We want the thickness of a hydrogen-capped film with (11-20) faces at which the band gap of SiC (wurtzite) comes to 3.810 eV, give or take 0.030 eV, and we are finding it with HSE06@PBE in GPAW 26.7.0. Before these calculations, we relaxed all structures with PBEsol. Only 6.2, 7.7, 9.2 and 10.8 Å are open to us as settings for the runs.

We started at 7.7 Å and got 4.050 eV. Since the value is too high and one run can't show the direction, we checked 6.2 Å as well, which gives 4.418 eV. That step went the wrong way, so we crossed to the other side, at 9.2 Å. It gives 3.819 eV. This is close enough to the target of 3.810 eV, and we stop after three runs.